Among 14 point defects in crystals that contain aluminium, one with a maximum gap near the Fermi level of 2.726 eV, within 0.100 eV, is sought. Each candidate gets a separate PBE calculation in VASP. For each candidate, the distance to the site's neighbours from earlier calculations is as follows:

```
candidate	crystal structure	defect	mean distance to neighbours (Å)
Al5Sb2As3	C2	Se-doped, cell of 30 atoms	2.609
GaAl3N4	Pm	C-doped, cell of 32 atoms	1.977
ScAlMgO4	R3m	Ge-doped, +0.5% biaxial strain in the (0001) plane, cell of 28 atoms	1.992
AlGaInN3	Cm	Pb-doped, cell of 24 atoms	2.236
AlAs	wurtzite	Se-doped, cell of 36 atoms	2.574
Al3Ga2SbAs4	R3m	Zn-doped, cell of 30 atoms	2.491
AlBN2	Cm	25% Cd	2.186
Sc2AlInO6	R3	W-doped, cell of 40 atoms	2.131
Al2GaSb2As	P3m1	Si-doped, cell of 24 atoms	2.442
GaAlN2	Pmc2_1	Fe-doped, cell of 32 atoms	1.981
Al2AsP	P3m1	Zn-doped, cell of 36 atoms	2.440
AlInSbAs	R3m	Mg-doped, cell of 28 atoms	2.680
ScAlIn2O6	R3	Zn-doped, cell of 40 atoms	2.100
AlInP2	P-4m2	Si-doped, cell of 32 atoms	2.329
```

For point defects in crystals that contain aluminium, earlier results show distance to the site's neighbours and maximum gap near the Fermi level mostly moving in opposite directions. A larger distance to the site's neighbours therefore points to a smaller maximum gap near the Fermi level.

First calculated is Si-doped Al2GaSb2As: 0.201 eV.

This is too low, so the next candidate has a smaller distance to the site's neighbours: C-doped GaAl3N4, at 1.977 Å. It gives 2.733 eV.

That matches the target of 2.726 eV, so this is the crystal sought. The search ends after two runs.